The question is which pressure brings the mean nearest-neighbour distance of Si3GeSn2 (I-4m2) to 2.4759 Å, within 0.0020 Å. Calculations with PBEsol in VASP answer it. The available settings are limited to 0, 1, 2 and 3 GPa.

Run 1 at 0 GPa yields 2.5118 Å.
The last result was too high. Given that pressure usually brings the atoms closer together, 1 GPa is chosen next. It yields 2.4996 Å.
A straight line through the last two runs reaches the target at about 2.9 GPa. The nearest available setting, 3 GPa, gives 2.4771 Å.
The target is 2.4759 Å, and this result is within tolerance. The search ends after three runs.

Runs, in order of execution:

| pressure (GPa) | mean nearest-neighbour distance (Å) |
|---|---|
| 0 | 2.5118 |
| 1 | 2.4996 |
| 3 | 2.4771 |